Exercise: the biaxial strain in the (0001) plane that gives Ta5W2C7 (R-3m) a chosen density

Exercise: at which biaxial strain in the (0001) plane does the density of Ta5W2C7 (R-3m) reach 14.489 g/cm³, within 0.020 g/cm³? Calculations with r2SCAN in the unnamed code answer this. We may compute the crystal at 0, +0.75, +1.5 and +2.25 % and at no other setting.

Run 1, at 0 %, gives 14.761 g/cm³. So far the result is too high, and stretching a crystal usually lowers its density. This points to +0.75 %, which gives 14.628 g/cm³. The last two runs, joined by a straight line, meet the target at about +1.53 %. At +1.5 %, the nearest setting, the result is 14.498 g/cm³. This is within the tolerance, and the search stops here, after three runs.